For FeNiGe2 (Pmc2_1), the biaxial strain in the (001) plane is changed until the density is 7.922 g/cm³, within 0.008 g/cm³. All runs are done with PBE in VASP. Only the values -2.25, -1.5, -0.75 and 0 % can be sampled in the calculations.

At -1.5 %, the first run gives 8.026 g/cm³. The value is too high at this point. We moved to 0 %, since stretching a crystal usually lowers its density. The new value is 7.922 g/cm³. This meets the target of 7.922 g/cm³ within the tolerance. The search ends.